Calculations with PBE in GPAW are used to search 10 crystals of space group Amm2 for one with a maximum zone-centre phonon frequency without LO shift of 673.3 cm⁻¹, within 20.0 cm⁻¹. Only one candidate is calculated at a time.

The mean nearest-neighbour distance of each candidate is known from earlier calculations and is listed in the table below.

| candidate | mean nearest-neighbour distance (Å) |
|---|---|
| SnPbO3 | 2.1207 |
| Lu2Al2InAs | 2.8702 |
| ZrSiGe2 | 2.5433 |
| SiGe | 2.4052 |
| Al4BiP3 | 2.4355 |
| GeSnO3 | 1.9831 |
| ZrTiSn2O6 | 1.9952 |
| TiSnPb2O6 | 2.0475 |
| Ba2AlAs | 3.0819 |
| SiGe7 | 2.4647 |

Earlier results for crystals of space group Amm2 show a tendency for a larger mean nearest-neighbour distance to go with a lower maximum zone-centre phonon frequency without LO shift, and this tendency guides the search.

A first calculation is made for SnPbO3, giving 607.1 cm⁻¹.

As the result is too low, GeSnO3 is taken next, its mean nearest-neighbour distance of 1.9831 Å being smaller. The calculation gives 666.9 cm⁻¹.

The crystal sought has thus been found, after two runs.